### Search over biaxial strain in the (11-20) plane for a target band gap in KNbO3 (R3m)

At which biaxial strain in the (11-20) plane does the band gap of KNbO3 (R3m) come to 2.195 eV, within 0.008 eV? We answer this with PBEsol runs in the unnamed code. We can run the calculations only at -2, -1, 0, +1 and +2 %.

We begin with 0 %, which yields 2.176 eV. The result lies below the target. To find out which way to go, we run at +1 % and get 2.195 eV. The result falls within the tolerance, and the search ends.